The aim is to find the biaxial strain in the (0001) plane at which Si3Ge4Sn2C (R3m) has a mean nearest-neighbour distance of 2.3802 Å (within 0.0020 Å), using PBE calculations carried out with Quantum ESPRESSO. At -1.5, 0, +1.5 and +3 %, and at no other setting, runs could be performed.

The first run, at 0 %, gives 2.3712 Å.

It is known that stretching a crystal usually moves its atoms apart. With the current value too low, +3 % is chosen next and yields 2.3874 Å.

A linear estimate from the last two points puts the target near +1.7 %, so the next run is at +1.5 %, the closest available setting. It yields 2.3796 Å.

Since this is within the tolerance, no further runs are needed, and the search is complete after three runs.